Target effective electron mass among crystals that contain lithium

Target: an effective electron mass of 0.368 mₑ within 0.010 mₑ, among 11 crystals that contain lithium. Each candidate is calculated in turn with PBEsol in FLEUR MaX-R8.1. The structures used here are those relaxed with PBE. The band gap of each candidate is known from earlier calculations:

```
candidate     structure  band gap (eV)
LiInTe2          I4/mcm           0.41
Na4LiF5          I4/mmm           5.98
NaLiTe           P4/nmm           2.17
LiAgBrCl         P4/mmm           0.91
LiInO2             R-3m           2.15
Na3LiBr4          P-43m           4.15
LiCl          rock salt           6.08
Li6AgBiO6          R-3m           0.56
Li6AsP            P-6m2           0.59
LiBeBi           P4/nmm           0.34
Li2S       antifluorite           3.22
```

Among crystals that contain lithium, those with a larger band gap have mostly had a larger effective electron mass in earlier results, and the choice of candidates follows this. First candidate: NaLiTe, giving 0.198 mₑ. To bring the value up, Na4LiF5 with a larger band gap (5.98 eV) is calculated next: 0.621 mₑ. A linear estimate from the last two results places the target near a band gap of 3.70 eV. The closest remaining candidate is Na3LiBr4, at 4.15 eV, giving 0.407 mₑ. A straight line through the last two results puts the target at a band gap of about 3.82 eV. Of those left, Li2S comes nearest (3.22 eV) and gives 0.398 mₑ. Band gap of the wanted crystal, as inferred from the results and the search rule: between 2.17 eV and 3.22 eV. No untried candidate lies in this range, so the search stops here. The closest value, 0.398 mₑ, belongs to Li2S.